**The density of YIr2Si2 (P4/nmm) as a function of the strain along [001] under uniaxial stress**

To determine the strain along [001] under uniaxial stress at which YIr2Si2 (P4/nmm) attains a density of 10.41 g/cm³, within 0.01 g/cm³, a series of PET-OMat-S calculations was carried out in UPET. Only the settings -2.4, -1.2, 0, +1.2 and +2.4 % can be examined, as the runs are restricted to these values.

The search begins at +2.4 %, where the value is 10.37 g/cm³. Because stretching a crystal usually lowers its density, a result that is too low points to the side of the range where 0 % lies, and the run at that setting gave 10.45 g/cm³. Drawing a straight line through the last two points suggests a setting of about +1.2 %. The calculation at +1.2 %, the nearest possible value, gives 10.41 g/cm³. This lies within the tolerance, and the search ended there.

In the table below, the runs described above appear in the sequence in which they were performed.

| strain (%) | density (g/cm³) |
|---|---|
| 2.4 | 10.37 |
| 0 | 10.45 |
| 1.2 | 10.41 |